### The biaxial strain in the (001) plane at which CaPd2Ge2 (I4/mmm) reaches a target mean nearest-neighbour distance

We look for the biaxial strain in the (001) plane at which the mean nearest-neighbour distance of CaPd2Ge2 (I4/mmm) reaches 2.673 Å within 0.001 Å, and answer this with PBE calculations in GPAW 26.7.0. Calculations are possible at -1.5, 0, +1.5 and +3 % and at no intermediate or further settings.

Our first run uses 0 % and returns 2.684 Å.

The current result is too high. It is known that stretching a crystal usually moves its atoms apart. The search accordingly steps to -1.5 %, where the value becomes 2.673 Å.

The result meets the target within the tolerance, and the search stops after two runs.